A search of crystals of three elements for a target static permittivity

Here we search 10 crystals of three elements for one with a static permittivity of 9.7, accepting a deviation of 0.7. The calculations, made one candidate at a time, use SG4 in VASP 6.6.1.

For each candidate, the band gap is known from earlier calculations and is shown below.

| candidate | band gap (eV) |
|---|---|
| SrBi2O6 (P-31m) | 1.324 |
| Ca2MgO3 (P-3m1) | 3.912 |
| LaAlO3 (R-3c) | 3.908 |
| SrSiO3 (cubic perovskite) | 2.861 |
| Al3InO4 (Amm2) | 2.111 |
| BaZrO3 (cubic perovskite) | 3.179 |
| TiZnO3 (R-3) | 3.046 |
| MgGeN2 (I-42d) | 2.581 |
| AlAgO2 (R-3m) | 1.493 |
| Ba2Cu2O3 (C2/m) | 1.750 |

Among crystals of three elements, a larger band gap has mostly gone together with a higher static permittivity in earlier results. This helps us decide which candidate to try next.

1. A first calculation is made for SrSiO3. The result is 19.2.
2. We are above the target, so we look for a smaller band gap. The choice falls on MgGeN2, with 2.581 eV, which gives 9.3.

Since the value lies within the tolerance, this is the crystal we set out to find. In total the search required two runs.